The search covers 11 crystals that contain aluminium, with a target effective electron mass of 0.26 mₑ and a tolerance of 0.02 mₑ. Calculations are made with LAK in VASP, one candidate at a time. The calculations were based on structures previously relaxed with r2SCAN.

From previous calculations, the band gap is available for each candidate. These values are given below.

<table>
<tr><th>candidate</th><th>band gap (eV)</th></tr>
<tr><td>AlSbO4 (P3_121)</td><td>3.542</td></tr>
<tr><td>AlBAs2 (I2_12_12_1)</td><td>1.559</td></tr>
<tr><td>Al2B3P2N3 (Cm)</td><td>1.377</td></tr>
<tr><td>LaYAl2O6 (P2_1/c)</td><td>4.159</td></tr>
<tr><td>LaAl2BiO6 (P4_2/mcm)</td><td>3.588</td></tr>
<tr><td>La2YAl3O9 (P4/mmm)</td><td>3.891</td></tr>
<tr><td>ZnAlSbTe (R3m)</td><td>1.860</td></tr>
<tr><td>YScAl2O6 (P2_1/c)</td><td>4.052</td></tr>
<tr><td>Al2GaIn5N8 (Cm)</td><td>1.245</td></tr>
<tr><td>AlGaIn3P5 (R3m)</td><td>1.637</td></tr>
<tr><td>Al3In2Sb2As3 (R3m)</td><td>0.301</td></tr>
</table>

The choice is guided by a trend seen in earlier results for crystals that contain aluminium: the band gap and the effective electron mass mostly rise together. Al2GaIn5N8 is calculated first, giving 0.15 mₑ. This is too low, so a crystal with a larger band gap is taken next: ZnAlSbTe, with 1.860 eV. It gives 0.16 mₑ. Since the value is too low, AlSbO4 is calculated next for its larger band gap of 3.542 eV. The result is 0.46 mₑ. No crystal meeting the target of 0.26 mₑ was found. The results and the search rule place the required band gap in the interval from 1.860 eV to 3.542 eV, and this interval is not reached by any candidate not yet computed. The result closest to it was that of ZnAlSbTe, with 0.16 mₑ.